Question: at which pressure does the maximum zone-centre phonon frequency without LO shift of CaS (rock salt) reach 242.7 cm⁻¹, within 1.0 cm⁻¹? Answered with PBEsol calculations in VASP. Runs are limited to 0, 1, 2 and 4 GPa.

Run 1 at 4 GPa yields 259.3 cm⁻¹.

With the first run at one end of the range and its value too high, there is only one direction left to search. 2 GPa comes next and yields 245.6 cm⁻¹.

The last step moved toward the target but fell short, so 1 GPa is next. It gives 238.4 cm⁻¹.

No available setting is within the tolerance. Between the neighbouring settings 1 GPa and 2 GPa the result passes 242.7 cm⁻¹, but neither value is near enough. 2 GPa is closer and gives 245.6 cm⁻¹. Drawing a straight line between the two results gives about 1.6 GPa as the crossing point.